The task is to find, among 11 crystals that contain tantalum, a crystal whose transverse speed of sound is 2.54 km/s to within 0.08 km/s. I run PET-OMat-S calculations in UPET 0.3.1 for one candidate after another. For each candidate, the volume per atom is known from earlier calculations and is given here.

| candidate | volume per atom (Å³) |
|---|---|
| TaNb3N4 (P-6m2) | 10.9 |
| TaFeRu2 (Heusler) | 14.7 |
| Ta4NiPt (I422) | 16.7 |
| TiTaW2 (P4mm) | 16.7 |
| TaW2Mo (Ama2) | 16.9 |
| Ta3Cr3N4 (P4mm) | 10.8 |
| TiTaAl2 (P4/mmm) | 16.5 |
| TiTa2VO8 (P2/m) | 11.7 |
| Ta2NbMoP4 (Pm) | 15.9 |
| TaRe2WP4 (Amm2) | 14.7 |
| TiTaSi4 (P2/c) | 14.4 |

Earlier results on crystals that contain tantalum link a larger volume per atom to a lower transverse speed of sound in most cases, and I rely on that when picking candidates.

First I calculate Ta2NbMoP4, which gives 3.19 km/s. That is too high, so I turn to a crystal with a larger volume per atom: TaW2Mo, whose volume per atom is 16.9 Å³. It gives 2.55 km/s. So this is the crystal the search was after, and I stop here.